This entry looks for a volume per atom of 14.1 Å³, to within 0.7 Å³, among 13 crystals that contain magnesium, calculating one candidate at a time with PBEsol in VASP 6.6.1.

Already available for every candidate is the mean atomic mass, listed here.

```
candidate         mean atomic mass (u)
BaMgGa3 (I-4m2)                   74.2
LiMg7 (P-6m2)                     22.1
Y2MgSe4 (spinel)                  74.0
MgSnO2 (Pmn2_1)                   43.8
MgSc (C2/m)                       34.6
MgHg2S3 (Pmn2_1)                  86.9
MgCd (CsCl type)                  68.4
MgCd3Cu8 (P-4m2)                  72.5
Mg3CuO4 (Cm)                      25.1
MgSiS3 (Cc)                       29.7
MgHg2Te3 (I-4m2)                 134.7
MgZn2HgS4 (P3m1)                  60.5
MgAs2O6 (Cmmm)                    30.0
```

Within crystals that contain magnesium, earlier results mostly pair a higher mean atomic mass with a larger volume per atom. The selection follows this. Starting with MgAs2O6, the result is 9.8 Å³. Below target, so the next pick is MgSnO2, whose mean atomic mass, 43.8 u, is higher. Result: 14.6 Å³. That matches the target within tolerance, and the search ends with this crystal.